Using r2SCAN in VASP, calculate the minimum direct gap of 12 crystals of four elements one by one until one comes to 0.25 eV within 0.05 eV. These calculations use geometries relaxed earlier with r2SCAN+D3(BJ).

Before starting, the mean atomic mass of each crystal is available, as follows.

```
candidate     structure  mean atomic mass (u)
WMoSe2S2             Cm                  83.6
ZrHfSe2S2          P3m1                  82.0
GeSnBi4Te8           Cm                 146.3
Bi5AsTe5Se4        P3m1                 138.2
ZrHfSe2S2            Cm                  82.0
TaInSe2S2            Pm                  86.3
AlBPN             P-6m2                  20.7
Mg2In2Te2Se3      P-3m1                  85.6
Mo4TeSe4S3         P3m1                  77.0
Hf4PtSe8S2         P3m1                 107.0
W4TeSe4S3          P3m1                 106.3
Hf4TiSe8S2         P3m1                  97.2
```

In earlier results for crystals of four elements, a smaller minimum direct gap was mostly found together with a higher mean atomic mass. This steers the choice.

First candidate: ZrHfSe2S2 (Cm), minimum direct gap 0.94 eV. Going to a higher mean atomic mass because the value is too high: Bi5AsTe5Se4, mean atomic mass 138.2 u, result 0.27 eV. This is the crystal sought (target 0.25 eV). Search stopped after two runs.